My question here is which of 11 crystals that contain copper reaches a longitudinal speed of sound of 4.13 km/s, with a tolerance of 0.05 km/s. I answered it by calculating candidates one after another with r2SCAN in VASP. For each candidate I already have the volume per atom from previous calculations, which the following table lists.

```
candidate         structure  volume per atom (Å³)
Mg2AlCuTe4            I-42m                30.476
Cu2HgSiTe4            I-42m                28.020
Cu2Se          antifluorite                16.078
TlCuS2                P-4m2                22.300
Cu3AsSe4              P-43m                21.468
CuAg3            Cu3Au type                15.941
Ni7Cu                 Fm-3m                10.616
CuInS2                P-4m2                21.210
In4CuAgAs2Te4          C222                30.857
HfCu              CsCl type                16.577
TlCuSe2               P-4m2                25.753
```

My choice is guided by earlier results for crystals that contain copper, in which those with a larger volume per atom mostly show a lower longitudinal speed of sound.

A first calculation, for HfCu, gives 3.70 km/s.

This is too low, so I turned to a crystal with a smaller volume per atom: Ni7Cu, whose volume per atom is 10.616 Å³. It gives 6.06 km/s.

From the last two results, a linear estimate gives a volume per atom of about 15.491 Å³ for the target. The candidate left with the closest volume per atom is CuAg3 (15.941 Å³), and it gives 4.10 km/s.

With this, I have found the crystal sought. The search took three runs.